Searching over biaxial strain in the (010) plane for a target density in FeNi6Pt (Cmcm)

For FeNi6Pt (Cmcm) I wanted the biaxial strain in the (010) plane at which the density reaches 10.70 g/cm³, within 0.02 g/cm³. I searched for it with PET-OMat-S calculations in UPET 0.3.1. The available settings are -0.75, 0, +0.75 and +1.5 %. No runs are possible between or beyond these values.

At +1.5 %, the first run gave 10.60 g/cm³. At this point the result was too low. It is known that stretching a crystal usually lowers its density, and that told me which side to search on. The next setting was 0 %, with a result of 10.80 g/cm³. A linear estimate from the last two runs points to about +0.75 %. I used +0.75 %, the closest available setting, and it gave 10.70 g/cm³. Since this lies within the tolerance, no further runs were needed. The search took three runs in total.